We want the share of Se replaced by S at which PbSe2 (I4/mcm) has a lattice parameter c of 7.659 Å, give or take 0.010 Å. To find it we run PBEsol calculations with the unnamed code. What we have to work with is a fixed set of settings, namely 0, 25, 50, 75 and 100 %.

Our opening run at 100 % yields 7.462 Å. An extreme setting was tried first, and its value is too low. The search therefore moves to the remaining side, starting with 75 %, which yields 7.528 Å.

Drawing a straight line through the last two points puts the target near 25 %, so we go to 25 %, the closest available setting, and get 7.656 Å. This lands close enough to 7.659 Å, so we are done after three runs.

Below, the runs we just went through are gathered into a single table, kept in the order they were done.

<table>
<tr><th>share replaced (%)</th><th>c (Å)</th></tr>
<tr><td>100</td><td>7.462</td></tr>
<tr><td>75</td><td>7.528</td></tr>
<tr><td>25</td><td>7.656</td></tr>
</table>